The volume per atom of HfTi3N4 (R-3m) depends on the strain along [0001] under uniaxial stress. The aim is a value of 10.109 Å³, within 0.007 Å³. The runs use r2SCAN in VASP 6.6.1. Calculations are available only at -1, 0, +1 and +2 %.

The starting point is 0 %. There the value is 10.059 Å³.

A result that is too low calls for a change of setting. The change is chosen because stretching a crystal usually gives it more volume. +1 % is taken next. It yields 10.106 Å³.

The result matches the target of 10.109 Å³ within the tolerance. No further run is needed.